Using VASP 6.6.1 and SCAN, the ionisation energy of 12 films with (010) faces that contain oxygen is calculated candidate by candidate until one reaches 7.70 eV within 0.10 eV. All geometries come from an earlier relaxation with r2SCAN. For each candidate, the band gap from earlier calculations is listed here.

```
candidate       crystal structure    film  band gap (eV)
MgZnO2(010)                Pmc2_1  16.8 Å          2.073
ZrSiGe2O8(010)               Cmmm   9.6 Å          2.372
TaNbO5(010)                P2_1/m   9.6 Å          2.420
V2CdO6(010)                  C2/m   3.6 Å          2.874
Al2SiGeO7(010)                 Cm   7.8 Å          3.531
ZrHfTi2O8(010)               Imm2  10.1 Å          2.101
TiSiO4(010)                Pmc2_1  15.3 Å          3.472
LiGaO2(010)                Pna2_1   9.6 Å          3.261
NaHO(010)                  P2_1/m   8.4 Å          3.229
Ag2SO4(010)                  Fddd  14.2 Å          1.587
TiO2(010)                    Pbca   4.6 Å          3.779
Ta2O5(010)                   Cmmm   6.6 Å          2.307
```

Among films with (010) faces that contain oxygen, earlier results show that the ionisation energy is mostly higher where the band gap is larger. This rule guides the search.

The first candidate is TiO2(010), whose ionisation energy comes out as 8.47 eV. To bring the result down, the search picks a crystal with a smaller band gap: NaHO(010) (3.229 eV). It gives 4.48 eV. From a linear estimate, the target corresponds to a band gap near 3.673 eV. The closest remaining crystal is Al2SiGeO7(010), at 3.531 eV, and its result is 7.70 eV. Since this crystal meets the target, the search is complete after three runs.